Which biaxial strain in the (001) plane gives TlAuTe2 (I-4m2) a volume per atom of 28.36 Å³, within 0.03 Å³, is determined here by calculations with PBEsol in the unnamed plane-wave code. Runs could be performed at -2.25, -1.5, -0.75 and 0 % and at no other settings.

The search begins at −1.5 %, which gives 28.18 Å³. The value so far was too low. Since stretching a crystal usually gives it more volume, the next run moved to 0 %, which gave 28.58 Å³. By a linear estimate from the last two runs, the target lies at about −0.82 %. At −0.75 %, the nearest setting available, the value is 28.37 Å³. That result is within the tolerance, and no further runs were needed.